Setting the biaxial strain in the (0001) plane to reach a wanted volume per atom for Nb3CoS6 (P6_322)

The task: find the biaxial strain in the (0001) plane at which Nb3CoS6 (P6_322) has a volume per atom of 14.980 Å³, give or take 0.050 Å³. Each trial is a GFN1-xTB calculation run in tblite. The available settings are limited to -3, -1.5, 0, +1.5 and +3 %.

Run one is at 0 % and yields 15.262 Å³. With the result too high, we use a piece of physics: stretching a crystal usually gives it more volume. That puts the next setting at -3 %, and the calculation gives 14.751 Å³. A straight line through the last two runs reaches the target at about -1.7 %. The nearest available setting is -1.5 %, and it gives 14.990 Å³. That is within the tolerance of the target, so no further runs are needed.